Find the biaxial strain in the (001) plane for which the minimum direct gap of ZrO2 (P4_2/nmc) equals 4.879 eV, within 0.020 eV. The calculations use r2SCAN+SOC and run in the unnamed code. Calculations are available only at -3, -1.5, 0, +1.5 and +3 %.

We start at 0 %. The result is 4.706 eV.

Too low. With one point we cannot tell which way to move. So we try +1.5 %. The result is 4.419 eV.

A straight line through the last two runs reaches the target at about −0.9 %. The nearest setting available is −1.5 %. It gives 4.816 eV.

This is closer, but the target is not yet reached. We go further, to −3 %. There we get 4.925 eV.

No setting meets the tolerance. The target 4.879 eV falls between the results for −3 % and −1.5 %, which are neighbouring settings. The closer of the two is −3 %. It gives 4.925 eV. A linear estimate puts the target at about −2.4 %.